### Search over pressure for a target density in Si3Ge2PbC2 (P3m1)

We looked for the pressure at which Si3Ge2PbC2 (P3m1) has a density of 5.64 g/cm³, to within 0.02 g/cm³, using GFN1-xTB in tblite 0.8.0. Calculations could be set up at 0, 2, 4 and 6 GPa and at no other settings.

The first run, at 0 GPa, gave 5.52 g/cm³. Because pressure raises the density and the last result was too low, the next setting followed directly: 4 GPa. Its run gave 5.73 g/cm³. Following a straight line through the last two points, the target should be reached near 2.3 GPa. We used 2 GPa, the nearest available setting, and obtained 5.63 g/cm³. That result met the target of 5.64 g/cm³, and no further runs were made.